This entry searches 12 crystals that contain cadmium for a transverse speed of sound of 2.223 km/s. A deviation of 0.040 km/s is accepted. Each candidate is calculated in turn with PET-OMat-S in UPET. Each candidate has a mean nearest-neighbour distance from earlier calculations. These values are collected in the table.

| candidate | structure | mean nearest-neighbour distance (Å) |
|---|---|---|
| CdCuSb | half-Heusler | 2.7583 |
| CdPb2Te3 | P-3m1 | 3.1795 |
| MgCd3Te2Se2 | P3m1 | 2.7379 |
| HgCdTe2 | P-4m2 | 2.8754 |
| Ac4CdHgGe2 | R-3m | 3.4367 |
| ScCd2 | I4_1/amd | 3.0807 |
| Mn2CdNi | P4/mmm | 2.6167 |
| Zn2Cd9HgS12 | Cm | 2.4919 |
| MgZnCd2Te3S | P1 | 2.5711 |
| Cd3WN4 | Pmn2_1 | 2.0333 |
| Cd4Hg2SeS5 | P3m1 | 2.5852 |
| Zn4CdSe3S2 | R3m | 2.4298 |

Earlier results for crystals that contain cadmium show a trend. Those with a larger mean nearest-neighbour distance mostly have a lower transverse speed of sound. This guides the choice of candidate. The calculation for MgCd3Te2Se2 comes first. Its transverse speed of sound is 1.672 km/s. The result falls short. Next comes Cd3WN4, with a smaller mean nearest-neighbour distance of 2.0333 Å. The calculation gives 2.207 km/s. The crystal matches the target within the tolerance. No further candidates are needed.